Among 8 bismuth-doped crystals, one is sought whose change in volume per atom is 4.1 %, within 0.1 %. Each candidate is calculated in turn, using PBE in the unnamed code.

The table below lists the distance to the site's neighbours of each candidate. These values come from earlier calculations.

| candidate | crystal structure | defect | mean distance to neighbours (Å) |
|---|---|---|---|
| HfTi5N6 | C2/m | Bi-doped, cell of 36 atoms | 2.33 |
| SiGe3Sn2 | P3m1 | Bi-doped, cell of 36 atoms | 2.82 |
| HgS | P3_221 | Bi-doped, cell of 24 atoms | 2.77 |
| SiGe4Sn3 | Cm | Bi-doped, cell of 32 atoms | 2.83 |
| SnPb3Te3Se | P4/mmm | Bi-doped, cell of 32 atoms | 3.17 |
| VSi2 | P6_422 | Bi-doped, cell of 27 atoms | 2.73 |
| HfPtSe2S2 | Imm2 | Bi-doped, cell of 24 atoms | 2.81 |
| Ba2TiRuO6 | P4/mmm | Bi-doped, cell of 40 atoms | 2.23 |

Among bismuth-doped crystals, the distance to the site's neighbours and the change in volume per atom mostly move in opposite directions. So a larger distance to the site's neighbours points to a smaller change in volume per atom. This guides the next choice.

The first candidate is Bi-doped SiGe4Sn3. Its change in volume per atom comes out as 1.0 %. This falls short of the target. The next crystal, Bi-doped HfTi5N6, has a smaller distance to the site's neighbours of 2.33 Å. Its result is 4.1 %. This crystal fits. Two runs were made in all.